# Finding the strain along [1-100] under uniaxial stress that gives Mo2SeS3 (P3m1) the wanted maximum zone-centre phonon frequency without LO shift

For Mo2SeS3 (P3m1) I looked for the strain along [1-100] under uniaxial stress that gives a maximum zone-centre phonon frequency without LO shift of 466.25 cm⁻¹, accepting a deviation of up to 1.00 cm⁻¹. The calculations were done with MACE-MPA-0+D3(BJ) in MACE. Runs are available only at -3, -1.5, 0, +1.5 and +3 %.

Starting point: 0 %, with a result of 478.80 cm⁻¹. The value is above the target. With only one point I cannot tell which way to move, so I ran a second calculation at -1.5 %, which gives 483.60 cm⁻¹. A straight line through the last two runs reaches the target at about +3.9 %. The nearest available setting is +3 %, which gives 466.69 cm⁻¹. This value is acceptable, and I stopped the search.